At what biaxial strain in its plane does the electron affinity of GaSbBr6 (single layer) reach 4.53 eV, within 0.01 eV? Calculations with PBE in GPAW were used to find out. Calculations are available only at the following settings: 0, +1.5, +3 and +6 %.

At 0 %, the starting point, the result is 4.51 eV.
The first run sat at one end of the available settings and its value came out too low. That leaves only the settings on one side, so the next run uses +3 %, which gives 4.59 eV.
The results at 0 % and +3 % fall on either side of the target. A run at +1.5 %, in between, gives 4.53 eV.
That meets the target within the tolerance, which ends the search after three runs.